This section follows a search for the biaxial strain in the (111) plane that brings the band gap of SrTe (rock salt) to 1.47 eV, with a tolerance of 0.01 eV, based on PBEsol runs in VASP 6.6.1. Runs are available at -3.6, -2.4, -1.2 and 0 % and at no other settings, which means the setting in question can only be one of these.

The first run, at 0 %, gives 1.55 eV. With the first run placed at an extreme setting and its result too high, the remaining choices all lay on one side of it. The search therefore continued with -1.2 %, and the result there was 1.47 eV. Since the value is within the tolerance, the search ends at this run, having used two runs in total.